Using PET-MAD-S 1.6 in UPET 0.3.1, we calculate the Young's modulus of 13 crystals that contain tin one by one until a value of 94.1 GPa, within 3.0 GPa, is found. For each candidate, the volume per atom is already known from earlier calculations, and we list it below.

| candidate | volume per atom (Å³) |
|---|---|
| In2AuSn2Sb (R3m) | 27.47 |
| AuPdSn8 (C222) | 24.88 |
| CdAg2SnSe2S2 (P1) | 26.52 |
| Cu5AgSn2 (Pm) | 14.87 |
| Mg2SiSnN4 (I-4) | 12.21 |
| CuPdSn2 (R3) | 19.53 |
| CuAuPd2Sn (P3m1) | 17.96 |
| Li5CdAg6Sn4 (Fmm2) | 18.59 |
| CdSnPbTe3 (P3m1) | 31.81 |
| Cs2SnPbCl6 (P4/mmm) | 35.54 |
| In5Ag4Sn3 (Cm) | 22.88 |
| Sn2Pb3SeS4 (R3m) | 26.52 |
| CdCu2SnSe2S2 (Amm2) | 22.84 |

The search is guided by a trend seen in earlier results for crystals that contain tin, namely that those with a larger volume per atom mostly have a lower Young's modulus.

The search opens with CuAuPd2Sn, which gives 34.3 GPa. We are below the target, so a crystal with a smaller volume per atom comes next. For Mg2SiSnN4, with 12.21 Å³, the value is 216.9 GPa. From a straight line through the two latest results, the target should be near a volume per atom of 16.08 Å³. The nearest candidate left is Cu5AgSn2, at 14.87 Å³, with a result of 92.3 GPa. The result agrees with the target within the tolerance, so the search ends with this crystal.